A search was made for the biaxial strain in the (010) plane at which the density of GaIn2Sb2As (Imm2) equals 5.57 g/cm³ to within 0.01 g/cm³, using PBEsol as implemented in GPAW. Calculations are available only at 0, +1.2, +2.4 and +3.6 %, so the search is confined to these settings.

The first calculation, at 0 %, gives 5.67 g/cm³. Because stretching a crystal usually lowers its density, a result that is too high points to the side of the range where +2.4 % lies, and the run at that setting gave 5.49 g/cm³. According to a linear estimate from the last two runs, the target lies near +1.3 %. At +1.2 %, the nearest setting available, the calculation yields 5.58 g/cm³. At +1.2 %, with 5.58 g/cm³, the target of 5.57 g/cm³ is met after three runs in total.